For FeNi (CsCl type), the mean nearest-neighbour distance should be 2.477 Å, within 0.002 Å. Which pressure gives this? revPBE calculations in VASP are used to find out. The choice of setting is limited to 0, 2.5, 5 and 7.5 GPa.

The calculation at 7.5 GPa comes first. It gives 2.454 Å. The current value is too low. Physics tells us that pressure usually brings the atoms closer together. This points to 2.5 GPa, which gives 2.476 Å. This is within the tolerance of the target value. We stop here after two runs.